Among 10 tellurium-doped crystals that contain sulfur, we search for one whose maximum gap near the Fermi level is 3.39 eV within 0.08 eV. The candidates are calculated one by one with HSE06, using the unnamed plane-wave code.

The candidates and their change in volume per atom, as known from earlier calculations, are these:

```
candidate  crystal structure                      defect  change in volume (%)
CdHg2Se2S             Cmc2_1  Te-doped, cell of 36 atoms                  1.81
Ag3AsS4               Pmn2_1  Te-doped, cell of 32 atoms                  2.09
GeS2                   I-42d  Te-doped, cell of 48 atoms                  1.68
SnS2                   Fd-3m  Te-doped, cell of 48 atoms                  1.36
MgCd5S6                 P3m1  Te-doped, cell of 36 atoms                  1.87
ZnS                   P6_3mc  Te-doped, cell of 48 atoms                  1.68
Mg2ZnSe2S             Cmc2_1  Te-doped, cell of 48 atoms                  1.00
Cd5S4O                 I-4m2  Te-doped, cell of 30 atoms                  2.22
CdS                 wurtzite  Te-doped, cell of 48 atoms                  1.46
ZnAg2SnS4              I-42m  Te-doped, cell of 32 atoms                  2.08
```

In tellurium-doped crystals that contain sulfur, as earlier results show, the maximum gap near the Fermi level mostly decreases as the change in volume per atom becomes larger. This served as our guide in the search.

The first candidate is Te-doped CdHg2Se2S, and its maximum gap near the Fermi level comes out as 0.50 eV. To bring the value up, we take Te-doped Mg2ZnSe2S, which has a smaller change in volume per atom (1.00 %). This gives 3.40 eV. This is the crystal we were looking for, so the search ends here.